The pressure at which the mean nearest-neighbour distance of MgSc2GeO6 (P2_1/c) reaches 1.918 Å, within 0.002 Å, is determined from calculations with PBEsol in VASP 6.6.1. The set of settings for which runs are possible is limited to 0, 5, 10 and 15 GPa.

The search is started at 0 GPa, which yields 1.940 Å. Because pressure usually brings the atoms closer together, and the current value is too high, the search was moved to 5 GPa. There, 1.928 Å was obtained. A linear estimate from the last two runs places the target at about 9.2 GPa. The calculation is therefore performed at 10 GPa, the closest available setting, and yields 1.917 Å. This is within the tolerance of the target, 1.918 Å, and the search was ended after three runs.